**Matching a target defect formation energy within a set of point defects in crystals that contain magnesium**

In this protocol the defect formation energy of 14 point defects in crystals that contain magnesium is calculated one crystal after the other with PET-OMat-S in UPET 0.3.1 until one of them reaches 3.2 eV within 0.4 eV.

The table below gives, for each candidate, the outward shift of the neighbours obtained in earlier calculations.

| candidate | crystal structure | defect | mean outward shift of neighbours (Å) |
|---|---|---|---|
| MgZnO2 | Pmc2_1 | Mg vacancy, cell of 31 atoms | 0.22 |
| MgCd2S3 | P3m1 | Cd vacancy (site 1 of 2), cell of 23 atoms | -0.02 |
| Mg2Zn2HgTe5 | R3m | Mg-on-Te antisite (site 1 of 5), cell of 30 atoms | -0.03 |
| MgZn2O3 | Cmc2_1 | Zn vacancy (site 2 of 2), cell of 23 atoms | 0.18 |
| MgSiN2 | I-42d | Si vacancy, cell of 31 atoms | 0.32 |
| MgZnCd2O4 | Pm | Mg-on-Zn antisite, cell of 32 atoms | -0.01 |
| Mg2Zn4Te3S3 | P3m1 | S-on-Te antisite (site 2 of 3), cell of 36 atoms | -0.23 |
| Mg5Hg3 | P6_3/mcm | Hg-on-Mg antisite (5-fold site), cell of 32 atoms | -0.03 |
| Mg2SnPbSe4 | Pmm2 | Se vacancy (site 2 of 4), cell of 31 atoms | -0.04 |
| Mg2Cu3Au | R-3m | Cu vacancy, −0.75% biaxial strain in the (0001) plane, cell of 23 atoms | -0.02 |
| MgTiS3 | Cm | Mg-on-Ti antisite (site 1 of 2), cell of 30 atoms | 0.11 |
| Mg6ZnO7 | C2/m | Mg vacancy (site 2 of 3), cell of 41 atoms | 0.13 |
| Mg3Sb2 | C2/m | Mg vacancy (6-fold site), −2% biaxial strain in the (10-10) plane, cell of 29 atoms | 0.03 |
| Mg4P2Se | P4/mmm | P vacancy, cell of 27 atoms | 0.21 |

Since earlier results for point defects in crystals that contain magnesium show a higher defect formation energy mostly accompanying a larger outward shift of the neighbours, this relation serves as a guide in the search.

The calculation for the Mg vacancy in Mg3Sb2, the first candidate, yields 1.5 eV.

This is too low, so the next candidate should have a larger outward shift of the neighbours. We choose the Mg vacancy in Mg6ZnO7, whose outward shift of the neighbours is 0.13 Å, and obtain 7.8 eV.

From the last two results on a straight line, the target lies at about 0.06 Å in outward shift of the neighbours. The run on the Mg-on-Ti antisite in MgTiS3 (0.11 Å) gives 2.9 eV.

That agrees with the target of 3.2 eV closely enough, so this is the crystal in question, and the search stops.